The target is an effective electron mass of 0.889 mₑ for AlBN2 (P3m1), within 0.005 mₑ. The corresponding biaxial strain in the (0001) plane is located by a sequence of r2SCAN calculations in VASP. Within the present scheme, calculations are possible exclusively at -3, -1.5, 0 and +1.5 %.

A first calculation at 0 % gives 0.909 mₑ. The first result lies above the target, but the direction in which to proceed cannot be inferred from one run. At −1.5 %, the value is 0.946 mₑ. Linear estimation from the last two results places the target near +0.8 %. The closest setting available is +1.5 %, where the value is 0.889 mₑ. The result is within the tolerance, so the search is complete after three runs.